Which of 8 crystals of space group P6/mmm that contain carbon has a volume per atom of 28.6 Å³, within 0.5 Å³? I calculate the volume per atom with PBE in VASP 6.6.1, one candidate at a time.

As a guide, here is the known mean atomic mass of each candidate.

| candidate | mean atomic mass (u) |
|---|---|
| ZrC | 51.6 |
| Zr5C2 | 68.6 |
| Al3C | 23.2 |
| Li3C8 | 10.6 |
| Hf3C4 | 83.4 |
| WB3C2 | 40.0 |
| La3Hf2C4 | 91.3 |
| B3C | 11.1 |

Among crystals of space group P6/mmm that contain carbon, a higher mean atomic mass mostly goes with a larger volume per atom, as earlier results show. This tells me which candidate to try.

I start with ZrC, whose volume per atom comes out as 18.2 Å³. Since the value is too low, I choose a crystal with a higher mean atomic mass, namely La3Hf2C4 at 91.3 u. Its result is 28.6 Å³. I have found a match: La3Hf2C4 gives 28.6 Å³, which meets the target. This took two runs.